We sought the biaxial strain in the (11-20) plane at which the minimum direct gap of GaN (wurtzite) reaches 1.19 eV, within 0.04 eV. The minimum direct gap was calculated with PBEsol in CP2K. Only -3, -1.5, 0, +1.5 and +3 % are available as settings for the runs.

At 0 %, the result is 1.70 eV.

This is too high. To find the direction, we made a second run at +1.5 %, which gives 1.44 eV.

The linear estimate is +2.9 %. The nearest setting we can use is +3 %. It gives 1.17 eV.

This meets the target within the tolerance. The search required three runs.